Among 13 crystals of space group P6_3/mmc, one is sought with a shear modulus of 53.7 GPa, within 2.0 GPa. Since each shear modulus must be calculated with PET-OMat-S in UPET, the candidates are taken one by one.

The table below lists the mean nearest-neighbour distance of every candidate, taken from earlier calculations.

| candidate | mean nearest-neighbour distance (Å) |
|---|---|
| HfNb4C3 | 2.3304 |
| LiErTa | 2.8042 |
| Al3Co | 2.4415 |
| TaC | 2.1423 |
| YAl3NiPd | 2.6508 |
| Hf2ZnC | 2.4457 |
| AlInSe3 | 2.5873 |
| YGaAu | 2.8004 |
| AlInTe3 | 2.8200 |
| Li2AuP | 2.5183 |
| AlInS3 | 2.4425 |
| NbVN2 | 2.1223 |
| RuWN2 | 2.1513 |

Since earlier results for crystals of space group P6_3/mmc show that a larger mean nearest-neighbour distance mostly comes with a lower shear modulus, the candidates are chosen with this in mind. We begin with AlInS3, which gives 32.3 GPa. Since the value lies below the target, HfNb4C3 follows, with its smaller mean nearest-neighbour distance of 2.3304 Å. It yields 70.2 GPa. A straight line through the last two results puts the target at a mean nearest-neighbour distance of about 2.3792 Å. Of the remaining candidates, Al3Co comes nearest (2.4415 Å), and it gives 54.3 GPa. With this value the target of 53.7 GPa is met within the tolerance, and this crystal is taken as the one sought.